### Finding the thickness of a film with (100) faces at which Ag3PS4 (Pmn2_1) has the electron affinity we want

Here is the question. At which thickness of a film with (100) faces does the electron affinity of Ag3PS4 (Pmn2_1) reach 3.965 eV, within 0.020 eV? We answer it with PBEsol calculations in VASP. There are runs at 3.8, 7.5, 11.3 and 15.1 Å. Those are the only settings we can use.

The first run is at 11.3 Å. It gives 3.851 eV. The result is too low. We need a second point to see the trend. At 15.1 Å we get 3.977 eV. This meets the target 3.965 eV within the tolerance. No more runs are needed.